Which of 14 crystals of two elements has a Fermi velocity of 5.041 ×10⁵ m/s, within 0.200 ×10⁵ m/s? The Fermi velocity is calculated for one candidate at a time with PBEsol in VASP 6.6.1. The crystal structures used here were relaxed beforehand with LDA. The candidates are listed below together with their mean atomic mass, which does not need to be calculated.

```json
[
  {"candidate": "PtW (P4/nmm)", "mean atomic mass (u)": 189.46},
  {"candidate": "TiS (NiAs type)", "mean atomic mass (u)": 39.96},
  {"candidate": "AlW (Cmme)", "mean atomic mass (u)": 105.41},
  {"candidate": "NiCu (R-3m)", "mean atomic mass (u)": 61.12},
  {"candidate": "CrP (NiAs type)", "mean atomic mass (u)": 41.48},
  {"candidate": "Co2Pd (CdI2 type)", "mean atomic mass (u)": 74.76},
  {"candidate": "NiCu (P4/mmm)", "mean atomic mass (u)": 61.12},
  {"candidate": "TaW (Cmmm)", "mean atomic mass (u)": 182.39},
  {"candidate": "VMn (CsCl type)", "mean atomic mass (u)": 52.94},
  {"candidate": "MnNi (R-3m)", "mean atomic mass (u)": 56.82},
  {"candidate": "Al2Ru (antifluorite)", "mean atomic mass (u)": 51.68},
  {"candidate": "ReW2 (Fmmm)", "mean atomic mass (u)": 184.63},
  {"candidate": "TiMo (Cmmm)", "mean atomic mass (u)": 71.91},
  {"candidate": "MnIr (P4/mmm)", "mean atomic mass (u)": 123.58}
]
```

For crystals of two elements, earlier results indicate that the Fermi velocity is mostly higher where the mean atomic mass is higher. The search uses this to decide which candidate to try.

For the first candidate, MnNi, the calculation gives 2.898 ×10⁵ m/s. To bring the value up, the next candidate should have a higher mean atomic mass. The choice is MnIr, at 123.58 u, which gives 4.957 ×10⁵ m/s. This value matches 5.041 ×10⁵ m/s within the tolerance, so this crystal is the one that was looked for.